At what pressure does the mean nearest-neighbour distance of Sr3SbAs (Pm-3m) reach 3.1034 Å, within 0.0030 Å? Calculations with PET-OMat-S in UPET 0.3.1 are used to answer this. Only the settings 0, 0.5, 1, 1.5 and 2 GPa may be used for the runs.

A first run at 0.5 GPa gives 3.1499 Å. The search has so far produced a value that is too high. Because pressure usually brings the atoms closer together, it proceeds to 1 GPa, where the result is 3.1330 Å.

A linear estimate from the last two results places the target near 1.88 GPa. The closest setting that can be used is 2 GPa, which yields 3.1044 Å. That result lies within the tolerance, and the search is complete.